The goal is the strain along [100] under uniaxial stress that brings the density of YScAl2N4 (Pmm2) to 4.833 g/cm³, with a tolerance of 0.007 g/cm³. The runs use PBEsol in VASP 6.6.1. Our setup supports runs at -4.5, -3, -1.5 and 0 % only.

The first run, at 0 %, gives 4.747 g/cm³. Because stretching a crystal usually lowers its density, a result that is too low points to −1.5 % as the next setting. That run gives 4.790 g/cm³. A straight line through the last two runs reaches the target at about −3.0 %. The nearest available setting is −3 %, which gives 4.835 g/cm³. With the result inside the tolerance around the target of 4.833 g/cm³, the search finishes after three runs.

The runs described above appear below in the order in which they were carried out.

```
strain (%)	density (g/cm³)
0	4.747
-1.5	4.790
-3	4.835
```